Finding a set maximum zone-centre phonon frequency without LO shift among crystals of space group P3m1

Question: which of 11 crystals of space group P3m1 has a maximum zone-centre phonon frequency without LO shift of 310.11 cm⁻¹, within 9.00 cm⁻¹? The maximum zone-centre phonon frequency without LO shift is calculated with PBE in VASP, one candidate at a time.

The mean nearest-neighbour distance of each candidate is known from earlier calculations. The table lists them.

| candidate | mean nearest-neighbour distance (Å) |
|---|---|
| Zn2Cd2TeS3 | 2.47 |
| Mg2ZnTe2S | 2.60 |
| TiTaC | 2.16 |
| MgCdO2 | 2.05 |
| AlIn2P3 | 2.47 |
| Mg2CuAsP | 2.55 |
| Ga2InP3 | 2.41 |
| GaAlSb2 | 2.69 |
| Mg2BeAsP | 2.50 |
| ScCuS2 | 2.36 |
| Pb2SeS | 2.92 |

For crystals of space group P3m1, earlier results indicate that the maximum zone-centre phonon frequency without LO shift is mostly lower where the mean nearest-neighbour distance is larger. The search uses this to decide which candidate to try. The search starts with Mg2ZnTe2S. The result is 355.36 cm⁻¹. Above the target. A larger mean nearest-neighbour distance is needed, so GaAlSb2 comes next, with 2.69 Å. Its result is 305.57 cm⁻¹. This is the one that was looked for, with the target of 310.11 cm⁻¹ met.